To find which of 9 crystals that contain aluminium reaches an effective hole mass of 0.44 mₑ within 0.01 mₑ, calculations with WC in SIESTA 5.4.2 are made candidate by candidate. Structural relaxation preceded these calculations and was done with PBE.

The minimum direct gap of each candidate is known from earlier calculations and is listed below.

| candidate | structure | minimum direct gap (eV) |
|---|---|---|
| Al2GaInN4 | Pm | 1.6 |
| GaAlN2 | Pmn2_1 | 2.8 |
| Al6GaAs6P | Imm2 | 1.4 |
| Al3Ga3AsP5 | Pmm2 | 1.5 |
| Al2Ga3N5 | I-4m2 | 2.3 |
| AlGa2N3 | P3m1 | 2.2 |
| Al2In3As2P3 | R3m | 0.5 |
| Al3B3AsP5 | Pmm2 | 0.6 |
| LaScAl2O6 | R32 | 3.8 |

Among crystals that contain aluminium, a larger minimum direct gap has mostly gone with a larger effective hole mass in earlier results, and this guides the search. For Al2Ga3N5, the first candidate, the result is 0.52 mₑ. Next, because the value is too high, comes AlGa2N3, whose minimum direct gap of 2.2 eV is smaller. Its result is 0.44 mₑ. Since this is within the tolerance of the target value, this crystal is the one that was looked for, found after two runs.